Finding the right share of Cl replaced by Br for the volume per atom of LiCl (rock salt)

For LiCl (rock salt), we want a volume per atom of 19.859 Å³ (within 0.200 Å³) and ask which share of Cl replaced by Br gives it. Calculations with PET-MAD-S 1.6 in UPET 0.3.1 were used to find out. The runs were limited to 0, 25, 50, 75 and 100 %, so no other settings were available to us.

At 0 %, the result is 16.779 Å³. The value from the first run, at the extreme setting, was too low. With only one direction left to go, we moved on to 50 %. This run gave 18.622 Å³. From a straight line through the last two runs we expect the target at about 84 %. The nearest setting is 75 %, giving 19.536 Å³. The direction was right but the step too short. At 100 %, further along, the result is 20.451 Å³. Neither 75 % nor 100 % gets within the tolerance of the target, even though 19.859 Å³ lies between their results and no setting lies between them. The best we have is 75 % at 19.536 Å³. Interpolating linearly gives an estimate of about 84 %.